### The search for a given mean nearest-neighbour distance among crystals of space group Pm-3m

This section searches 13 crystals of space group Pm-3m for one whose mean nearest-neighbour distance equals 2.492 Å, allowing a deviation of 0.040 Å. Each candidate is calculated separately in UPET with PET-OMat-S. The mean atomic mass of each candidate is already known and is listed in the following table.

```
candidate  mean atomic mass (u)
ZnNi3C                       51
ScSi4Sn3                     64
SrP6                         39
Ag3SbTe4                    119
AlNi3C                       43
YSc3N                        48
LaY3N4                       58
ZnFe3C                       49
ScHfCo2                      85
SrEu3O4                      76
Sm3InN                      116
Hf3VN4                       80
La3MnBr3                    102
```

For crystals of space group Pm-3m, previous results suggest that the mean atomic mass and the mean nearest-neighbour distance tend to rise together: those with a higher mean atomic mass mostly have a larger mean nearest-neighbour distance. This serves as a guide in the present search. The calculation for ZnFe3C, taken first, gives 2.036 Å. The result is below the target, which points to a crystal with a higher mean atomic mass. For ScHfCo2, with a mean atomic mass of 85 u, the value obtained is 2.698 Å. A straight line through the last two results places the target at a mean atomic mass of about 74 u. Of the remaining candidates, SrEu3O4 comes nearest, with 76 u, and it gives 2.557 Å. The result is above the target, which points to a crystal with a lower mean atomic mass. For ScSi4Sn3, with a mean atomic mass of 64 u, the value obtained is 2.807 Å. The value obtained for ScSi4Sn3 moved in the wrong direction, indicating that the mean atomic mass is not all that governs the result. To lower the result, a candidate with a lower mean atomic mass is selected, namely ZnNi3C (51 u). It yields 2.037 Å. The straight line defined by the last two results reaches the target at a mean atomic mass of approximately 59 u. The next calculation is therefore made for LaY3N4, whose mean atomic mass of 58 u is closest, and gives 2.509 Å. The deviation from the target lies within the tolerance. This crystal is accordingly the one sought, found after six runs.